### A search among crystals that contain niobium for a chosen bulk modulus

Which of 10 crystals that contain niobium has a bulk modulus of 229.9 GPa, within 6.0 GPa? The bulk modulus is calculated for one candidate at a time, with PET-OMat-S in UPET. Each candidate has a known formation energy. These values come from earlier calculations and are listed below.

| candidate | formation energy (eV/atom) |
|---|---|
| Ta2Nb3N5 (C2/m) | -0.9348 |
| TiNb4Ru5 (P4/mmm) | -0.2792 |
| HfTaNb2N4 (P2/m) | -1.1636 |
| Hf3Nb2C2N3 (Imm2) | -1.2286 |
| NbMnBi2 (P-3m1) | 0.3464 |
| Nb3CrN4 (Imm2) | -0.9200 |
| NbPt2Mo5 (P-4m2) | -0.1712 |
| TaNbW2 (Cmm2) | -0.0353 |
| Nb2Cu3Ag (R-3m) | 0.2393 |
| ZrTa2Nb2N5 (R3m) | -1.0961 |

Earlier results for crystals that contain niobium show a trend. Those with a higher formation energy mostly have a lower bulk modulus. This guides the choice. The first candidate is HfTaNb2N4. Its bulk modulus comes out at 287.4 GPa. That is too high. So a crystal with a higher formation energy comes next: Ta2Nb3N5, whose formation energy is -0.9348 eV/atom. It gives 288.7 GPa. The result for Ta2Nb3N5 moved away from the target. The rule of thumb failed here. Formation energy is not all that counts. The search goes on. Since the result is too high, NbPt2Mo5 comes next. Its formation energy of -0.1712 eV/atom is higher. The calculation gives 239.1 GPa. The linear estimate is a formation energy of about -0.0296 eV/atom. Nearest among the rest is TaNbW2, with -0.0353 eV/atom. Its result is 229.2 GPa. It meets the tolerance. This crystal is the answer, found after four runs.